Using MACE-MPA-0+D3(BJ) in MACE, we searched for the strain along [001] under uniaxial stress at which Sn4Se5S3 (Cm) has a volume per atom of 24.6 Å³, within 0.1 Å³. Only 0, +1.5, +3 and +4.5 % are available as settings for the runs.

The run at 0 % gives 24.3 Å³. The current result is too low. Because stretching a crystal usually gives it more volume, the search moved to +1.5 %, which gave 24.6 Å³. The target was 24.6 Å³, and this result is within the tolerance. The search ended after two runs.